This search looks for the biaxial strain in the (0001) plane that gives Pb4TeSeS2 (R3m) a volume per atom of 29.1 Å³, within 0.1 Å³. Each run is a calculation with MACE-MPA-0 in MACE 0.3.16. Runs were possible at a fixed set of values, namely -3, -2, -1 and 0 %.

A first run at 0 % returns 29.9 Å³. A known effect guides the next step: stretching a crystal usually gives it more volume. The value so far is too high. So the search moves to −2 %. That run gives 29.4 Å³. A straight line through the last two runs reaches the target at about −3.2 %. The nearest available setting is −3 %, which gives 29.1 Å³. The value falls within the tolerance. With three runs, the search is complete.